A search among crystals that contain zinc for a prescribed effective electron mass

From a pool of 14 crystals that contain zinc, one candidate at a time is calculated with r2SCAN in VASP 6.6.1, with the goal of finding an effective electron mass of 0.452 mₑ to within 0.010 mₑ.

The candidates are listed below together with their band gap, as obtained in earlier calculations.

```
candidate   structure  band gap (eV)
CaZn2CdO4        P3m1            1.2
K4ZnAs2          R-3m            1.1
Zn3Cd2HgS6         P1            1.7
Mg2Zn2Te3S       Pmm2            1.6
MgZnCdO3           P1            1.5
MgZn4Te5          R3m            1.8
NaZnBO3          C2/c            3.8
ZnGeN2         Pna2_1            2.3
K6ZnCdH10       I-42m            4.1
Zn4CdTe4Se        R3m            0.8
ZnAlGaS4          I-4            3.5
ZnGeAs2         I-42d            0.6
Zn3CdHgSe5       Imm2            0.9
Na3LiZn2S4       Imm2            2.1
```

Previous results for crystals that contain zinc reveal a positive correlation: those with a larger band gap mostly exhibit a larger effective electron mass. This informs the order of evaluation.

1. The search starts with K4ZnAs2, yielding 0.264 mₑ.
2. The result is below the target, so ZnGeN2, with a larger band gap of 2.3 eV, is calculated next and gives 0.195 mₑ.
3. With ZnGeN2, the result diverges from the target despite the rule of thumb, suggesting that factors other than the band gap also play a role. The search goes on. Since the result lies below the target, the next candidate should have a larger band gap. The choice is NaZnBO3 (3.8 eV), giving 0.457 mₑ.

This crystal therefore meets the criterion of 0.452 mₑ, and the search concludes after three runs.